For Ag4TeSe (Pc), the pressure giving a lattice parameter c of 9.128 Å within 0.006 Å is located with PET-OMat-S calculations in UPET. Calculations can be carried out only at 0, 0.5, 1 and 1.5 GPa.

Starting at 0 GPa, the result is 9.172 Å. It is known that pressure usually shortens the lattice parameters. With the current value too high, 0.5 GPa was therefore chosen next, and 9.126 Å was obtained.

With 9.126 Å at 0.5 GPa, the 9.128 Å target is reached after two runs. Interpolating between the runs, a value of exactly 9.128 Å is expected at about 0.478 GPa.